Biaxial strain in the (0001) plane required for a target mean nearest-neighbour distance in WSeS (P-3m1)

The aim was a mean nearest-neighbour distance of 2.468 Å for WSeS (P-3m1), with a tolerance of 0.001 Å, reached by varying the biaxial strain in the (0001) plane. All runs were done in tblite at the GFN1-xTB level. Runs were available for -2, -1, 0, +1 and +2 %, and only for these.

A first run was made at −1 %. It gave 2.447 Å. The result up to this point was too low, and stretching a crystal usually moves its atoms apart. The search accordingly moved to +1 %, where the value was 2.460 Å.

A linear estimate from the last two runs put the target at about +2.2 %. The run was made at +2 %, the closest setting available, and gave 2.467 Å. This lay close enough to 2.468 Å, and the search was ended after three runs.